Which of 14 crystals of three elements has a minimum optical phonon frequency of 50 cm⁻¹, within 5 cm⁻¹? I calculate the minimum optical phonon frequency with PBEsol in the unnamed code, one candidate at a time.

I list below the known bulk modulus of the candidates, as obtained in earlier calculations.

| candidate | structure | bulk modulus (GPa) |
|---|---|---|
| Ga2In5N7 | R3m | 144.8 |
| CuGe2As3 | Cc | 71.8 |
| ThPdSn | half-Heusler | 109.2 |
| Ba4ClF7 | Pm | 29.2 |
| CdPbSe2 | P4/mmm | 59.6 |
| Ti2GaCu | P4/mmm | 136.6 |
| Ca2ZnO3 | P-3m1 | 133.4 |
| Al4SbAs3 | Amm2 | 66.2 |
| ScAl3O6 | R-3 | 187.0 |
| TiNiSi4 | R-3m | 142.3 |
| TiRuGe | P4/nmm | 146.5 |
| La2SbTe3 | P4/nmm | 60.7 |
| AlRu3Mo2 | P4/mmm | 271.5 |
| CoRuSi2 | P4/mmm | 254.7 |

Earlier results for crystals of three elements show that those with a higher bulk modulus mostly have a higher minimum optical phonon frequency. I use this to choose the next candidate.

1. I start with Ba4ClF7, which gives 35 cm⁻¹.
2. The result is below the target. Next is CdPbSe2, with a higher bulk modulus of 59.6 GPa, which gives 30 cm⁻¹.
3. The result for CdPbSe2 moved away from the target, against the rule of thumb, so the bulk modulus is not all that counts. I continue the search. With the result below the target, the search moved to Al4SbAs3, whose bulk modulus is higher at 66.2 GPa, and obtained 52 cm⁻¹.

The result lies within the tolerance, so this crystal is the one sought.